We searched for the pressure that gave AlGaAsP (Pmc2_1) a lattice parameter a of 3.898 Å, within 0.002 Å. The calculations used PBEsol in VASP. Runs were possible only at 0, 0.5, 1, 1.5 and 2 GPa.

A first run at 0 GPa came out at 3.923 Å. The current value was too high. The next step followed from the fact that pressure usually shortens the lattice parameters. We chose 0.5 GPa. It gave 3.914 Å. A linear estimate put the target at about 1.39 GPa. The next run used 1.5 GPa, the nearest setting. Result: 3.898 Å. This was within the tolerance. The search stopped.